The task was to set the pressure so that V2CdO6 (Fm-3m) had a lattice parameter a of 7.51 Å, within 0.01 Å. Calculations with MACE-MPA-0 in MACE answered it. The available settings were 0, 5, 10, 15 and 20 GPa. No others could be used.

At 0 GPa, the first run gave 7.53 Å. We had a value that was too high. The physics was clear: pressure usually shortens the lattice parameters. So 5 GPa came next. Its result was 7.46 Å. 0 GPa and 5 GPa were neighbouring settings. The target of 7.51 Å lay between their results. Neither result was within the tolerance. The closer one was 0 GPa, at 7.53 Å. A straight line between the two results reached the target at about 1.4 GPa.